Task: find the pressure that gives TiCo2MoSi2 (Pmc2_1) a density of 7.382 g/cm³, within 0.020 g/cm³. The answer comes from PET-OMat-S+D3(BJ) calculations done in UPET 0.3.1. A run can be set up at 0, 4, 8 and 16 GPa, but not at any other setting.

A first run at 0 GPa gives 7.133 g/cm³.

So far the result is too low. It is known that pressure raises the density. This points to 8 GPa as the next setting, which gives 7.371 g/cm³.

The target is met at 8 GPa, where the value is 7.371 g/cm³. The search needed two runs.